Searching crystals of space group I4/mmm that contain carbon for a given shear modulus

Of 10 crystals of space group I4/mmm that contain carbon, one is sought whose shear modulus is 87 GPa, within 6 GPa. Runs use PET-OMat-S in UPET 0.3.1, one candidate after another. The mean nearest-neighbour distance of every candidate is already known from earlier calculations. The values are these.

| candidate | mean nearest-neighbour distance (Å) |
|---|---|
| Mg2Ni4RhRuC2 | 2.10 |
| YNi2P2C | 2.04 |
| Ta2VC3 | 2.15 |
| Zr4CN3 | 2.30 |
| Ta2MoC3 | 2.19 |
| Li2P2C | 2.03 |
| Ti4CN3 | 2.12 |
| YAg2B2C | 1.96 |
| Hf4CN3 | 2.27 |
| Ta2NbMo2C5 | 2.20 |

In earlier results for crystals of space group I4/mmm that contain carbon, the shear modulus was mostly higher where the mean nearest-neighbour distance was larger. This rule, limited to crystals of space group I4/mmm that contain carbon, informs the selection. Starting with Ti4CN3, the result is 176 GPa. Above the target, so the search moves to a smaller mean nearest-neighbour distance. YAg2B2C, with 1.96 Å, gives 27 GPa. Linear estimate from the last two results: a mean nearest-neighbour distance of about 2.02 Å. The closest remaining candidate is Li2P2C, at 2.03 Å. It gives 5 GPa. This breaks the rule of thumb, as Li2P2C lies further from the target. Mean nearest-neighbour distance is not everything, so the search carries on. Since the value is too low, Mg2Ni4RhRuC2 is chosen for its larger mean nearest-neighbour distance of 2.10 Å. Its result is 85 GPa. That result meets the target of 87 GPa, and the search stops after four runs.